How the biaxial strain in the (0001) plane can bring SnSb2Te2Se2 (R-3m) to a wanted in-plane stress

This part of the report searches for the biaxial strain in the (0001) plane that gives SnSb2Te2Se2 (R-3m) an in-plane stress of −1.152 GPa, within 0.090 GPa, based on calculations with PET-OMat-S in UPET. Only the settings -1.6, -0.8, +0.8 and +1.6 % were available for the runs.

Starting at +1.6 %, the calculation returns 0.555 GPa. It is known that more stretching needs more tensile stress. As the current value was too high, this pointed towards −0.8 %, and that run returned −0.590 GPa.

A linear estimate from the last two runs puts the target near −1.98 %, so I chose the nearest available setting, −1.6 %, where the result is −1.154 GPa. This value is sufficiently close to the target, and so no further runs were needed.